The question is at which biaxial strain in the (0001) plane the volume per atom of Cd4HgSe5 (P3m1) reaches 29.13 Å³, within 0.06 Å³. I approached it with r2SCAN calculations in VASP. Calculations can only be run at the following settings: -1.2, 0, +1.2 and +2.4 %.

At -1.2 %, the calculation gives 28.71 Å³.

Because stretching a crystal usually gives it more volume, and the current value is too low, the appropriate next step is 0 %. The run there gives 29.09 Å³. This lies within the tolerance, so the search ends here.